### Search over strain along [010] under uniaxial stress for a chosen volume per atom in HfSnS3O (Cm)

Runs with PBE in VASP are used to locate the strain along [010] under uniaxial stress at which the volume per atom of HfSnS3O (Cm) equals 21.67 Å³, within 0.02 Å³. The calculations can be done at 0, +1.2, +2.4 and +3.6 % and at no other settings.

Initial setting 0 %. Result: 21.54 Å³.

With the value too low, +1.2 % is taken next, since stretching a crystal usually gives it more volume. Obtained: 21.67 Å³.

That meets the target 21.67 Å³ within tolerance. Search stopped after two runs.